Using HSE06@PBE in GPAW, we determine at which biaxial strain in the (110) plane the minimum direct gap of Mg2ZnCdO4 (P4/mmm) comes to 3.949 eV, within 0.010 eV. The crystal structures were relaxed beforehand with PBEsol, a different method from the one used for the values here. Calculations are available only at the following settings: -2, -1, 0, +1 and +2 %.

We begin at +1 %, where the calculation gives 3.721 eV.

The value falls short of the target, but from one run the direction cannot be known. A second run at 0 % gives 3.881 eV.

The value came closer to the target but did not reach it, so the next run is at −1 %, further along. The result is 3.921 eV.

A straight line through the last two runs reaches the target at about −1.7 %. The nearest available setting is −2 %, which gives 3.946 eV.

This is within the tolerance, so the search ends here.